### Matching a set effective hole mass within crystals of space group R3m

The task is to find, among 15 crystals of space group R3m, the one with an effective hole mass of 0.440 mₑ within 0.040 mₑ. Calculations with mBJ in VASP 6.6.1 treat the candidates one by one. Before these calculations, a relaxation with PBEsol fixed the crystal structures. Earlier calculations provide the band gap of every candidate. The table shows these values.

| candidate | band gap (eV) |
|---|---|
| ZnSe | 2.9 |
| AlGa3AsP3 | 2.2 |
| Sn4SeS7 | 1.7 |
| AlGaIn2P4 | 1.8 |
| Li4CuAuSb2 | 0.3 |
| LiInH2F2 | 4.9 |
| Al4SbAs3 | 1.3 |
| ScAgSe2 | 1.4 |
| In2Cd3O6 | 1.8 |
| MgAlInO4 | 4.6 |
| InBN2 | 1.6 |
| Al2Ga2InN5 | 1.9 |
| Zn4CdSeS4 | 3.0 |
| ZnTe | 2.6 |
| MgZn3SeS3 | 3.2 |

Among crystals of space group R3m, a larger band gap mostly goes with a larger effective hole mass, according to earlier results. The search uses this to choose candidates.

The first candidate is In2Cd3O6. Its effective hole mass is 1.339 mₑ. The result exceeds the target. The search moves to a smaller band gap and takes Li4CuAuSb2 (0.3 eV), which gives 0.147 mₑ. The value is too low, so Al4SbAs3, with a larger band gap of 1.3 eV, comes next and gives 0.313 mₑ. The result falls short of the target. The search moves to a larger band gap and takes InBN2 (1.6 eV), which gives 0.501 mₑ. A straight line through the last two results puts the target at a band gap of about 1.5 eV. Among the remaining candidates, ScAgSe2 comes nearest (1.4 eV) and gives 0.453 mₑ. This matches the target of 0.440 mₑ, and the search ends after five runs.